Using r2SCAN in the unnamed code, we look for the share of Hg replaced by Cd at which HgTe (zinc blende) has a transverse speed of sound of 1.47 km/s, give or take 0.01 km/s. The settings we can compute are limited to 0, 25, 50, 75 and 100 %.

The first run, at 50 %, gives 1.44 km/s.

We are below the target but do not yet know which way to go, so we also run at 75 %. That gives 1.51 km/s.

No available setting meets the target. The neighbouring settings 50 % and 75 % bracket 1.47 km/s, yet both miss the tolerance. Of the two, 50 % comes closest at 1.44 km/s, and linear interpolation puts the target at about 61 %.